Finding the biaxial strain in the (0001) plane that gives LuMnCoO4 (R3m) a target density

We want the density of LuMnCoO4 (R3m) to come to 7.12 g/cm³, give or take 0.02 g/cm³, and we look for the biaxial strain in the (0001) plane that does this. Each run is a PBE calculation in VASP. Keep in mind that runs are possible only at -4.5, -3, -1.5 and 0 %.

The starting run at 0 % comes out at 6.89 g/cm³. The value so far is too low. Since stretching a crystal usually lowers its density, the next run uses −1.5 %, which gives 6.99 g/cm³. From the last two runs, a straight line suggests −3.4 %. We take the nearest available setting, −3 %, and obtain 7.11 g/cm³. This is close enough to 7.12 g/cm³, so the search is complete after three runs.